## Share of Al replaced by Ga required for a target lattice parameter c of Al7Ni (I4/mmm)

At which share of Al replaced by Ga does the lattice parameter c of Al7Ni (I4/mmm) reach 15.752 Å, within 0.006 Å? Calculations with MACE-MPA-0 in MACE answer this. Settings other than 0, 3.57, 7.14 and 14.29 % are not available.

The search begins at 7.14 %, giving 15.771 Å. Too high, with no direction known from one run. A second run at 0 % gives 15.727 Å.

A linear estimate from the last two runs puts the target near 4.1 %. The closest setting available is 3.57 %, which gives 15.749 Å. The result is within the tolerance, so the search stops here, after three runs.